The question addressed here is the biaxial strain in the (0001) plane needed for the maximum zone-centre phonon frequency without LO shift of Tl3Br2Cl (P-6m2) to reach 146.83 cm⁻¹ within 0.80 cm⁻¹. It is answered by PET-MAD-S 1.6 calculations run in UPET. Calculations are available only at -2.4, -1.2, 0, +1.2 and +2.4 %.

A first calculation at 0 % yields 139.75 cm⁻¹. A value below the target after one run leaves the direction open, so the next run is placed at +2.4 %. The result is 130.51 cm⁻¹. A straight line through the last two runs reaches the target at about -1.8 %. The nearest available setting is -2.4 %, which gives 146.81 cm⁻¹. The result is close enough to 146.83 cm⁻¹ to lie within the tolerance, so the search stops here.